**Looking among crystals of space group Pm that contain nitrogen for a given band gap**

We want to find, among 10 crystals of space group Pm that contain nitrogen, a crystal whose band gap is 1.15 eV, allowing 0.08 eV. The band gap is calculated for one candidate after another with PBE in the unnamed plane-wave code.

Before choosing, we list the volume per atom of each candidate, which earlier calculations have already provided.

| candidate | volume per atom (Å³) |
|---|---|
| AlIn3N4 | 14.550 |
| ZrHf6TiC2N6 | 11.794 |
| AlIn5Sb4AsN | 30.154 |
| Ga3AlN4 | 11.476 |
| Si2Ge3SnN8 | 12.697 |
| V3Bi3N8 | 16.777 |
| YGa3N4 | 13.300 |
| ScAl2InN4 | 12.729 |
| SiGeSn4N8 | 15.193 |
| Si4GePbN8 | 12.104 |

For crystals of space group Pm that contain nitrogen, earlier results suggest that where the volume per atom is larger, the band gap is mostly smaller. That points us toward the next candidate.

The search begins with Si4GePbN8, whose band gap turns out to be 1.43 eV. That is too high, so we turn to a crystal with a larger volume per atom: AlIn3N4, whose volume per atom is 14.550 Å³. It gives 0.30 eV. From a linear estimate based on the last two results, the target lies at a volume per atom of about 12.710 Å³. The nearest remaining candidate, Si2Ge3SnN8 with 12.697 Å³, gives 1.96 eV. A straight line through the last two results puts the target at a volume per atom of about 13.601 Å³. Of the remaining candidates, YGa3N4 comes nearest (13.300 Å³), and it gives 1.16 eV. That matches the target of 1.15 eV, so this crystal is the one sought.